## Going through crystals that contain gallium to hit a chosen band gap

We're looking among 11 crystals that contain gallium for one with a band gap of 1.78 eV, to within 0.10 eV. We work through them one by one, using r2SCAN+rVV10+SOC in the unnamed code.

We start from the mean atomic mass of each candidate, which is already known:

| candidate | mean atomic mass (u) |
|---|---|
| Mg2GaAgS4 (I-42m) | 44.3 |
| KMg2GaS4 (I-42m) | 35.7 |
| GaInAg2 (P4/mmm) | 100.1 |
| AlGa2N3 (Imm2) | 34.7 |
| La2GaIn (P4/mmm) | 115.6 |
| Ga3InSe4 (P3m1) | 80.0 |
| YSc2Ga2N5 (Imm2) | 38.8 |
| LiMg2GaS4 (I-42m) | 31.7 |
| Ga3InTe4 (P3m1) | 104.3 |
| Mg2GaAuS4 (I-42m) | 55.4 |
| Ga3InS4 (P3m1) | 56.5 |

Looking at earlier results for crystals that contain gallium, we see that a higher mean atomic mass usually comes with a smaller band gap. That tells us where to look.

Starting with Ga3InTe4, the result is 0.54 eV. Too low. Next is Ga3InS4, whose mean atomic mass is lower at 56.5 u, and it gives 1.73 eV. So this is the crystal we were looking for.